**Finding a target band gap among films that contain aluminium**

The aim was to find, among 8 films that contain aluminium, one whose band gap is 0.992 eV to within 0.100 eV. I used PBE in Quantum ESPRESSO 7.5 and calculated one candidate at a time. The table below lists the mean nearest-neighbour distance of each candidate, taken from earlier calculations.

| candidate | crystal structure | film | mean nearest-neighbour distance (Å) |
|---|---|---|---|
| LaAl2BiO6(100) | I-42m | 5.4 Å | 1.925 |
| Al3Ir(11-20) | P6_3/mmc | 8.6 Å | 2.504 |
| ScAlO3(001) | C2/m | 5.8 Å | 1.816 |
| Al3Cu(11-20) | R-3m | 5.7 Å | 2.578 |
| AlPt(110) | P4/mmm | 13.7 Å | 2.635 |
| AlN(0001) | P6_3/mmc | 14.6 Å | 1.915 |
| Al4C3(11-20) | R-3m | 8.4 Å | 1.967 |
| AlAg(11-20) | R-3m | 7.4 Å | 2.758 |

I relied on a trend seen in earlier results for films that contain aluminium: where the mean nearest-neighbour distance is larger, the band gap mostly falls.

1. I started with Al3Ir(11-20), which gives 0.000 eV.
2. The result lies below the target, so the next candidate was LaAl2BiO6(100), with a smaller mean nearest-neighbour distance of 1.925 Å. Its result is 3.353 eV.
3. Since the result is too high, the next candidate has a larger mean nearest-neighbour distance. I chose Al4C3(11-20) (1.967 Å), which gives 0.980 eV.

This crystal meets the target of 0.992 eV, and I ended the search here.